### Mg2SeS (P-4m2): the band gap as a function of the strain along [100] under uniaxial stress

This search looks for the strain along [100] under uniaxial stress at which the band gap of Mg2SeS (P-4m2) equals 3.402 eV, with a tolerance of 0.007 eV. The calculations are done with r2SCAN in VASP. No setting other than -3, -2, -1 and 0 % is available for a run.

At 0 %, the starting point, the result is 3.477 eV.

A value too high at the extreme setting leaves settings on one side only. Of these, -2 % comes next. Its result is 3.397 eV.

The search ends here, after two runs. The result is within the tolerance.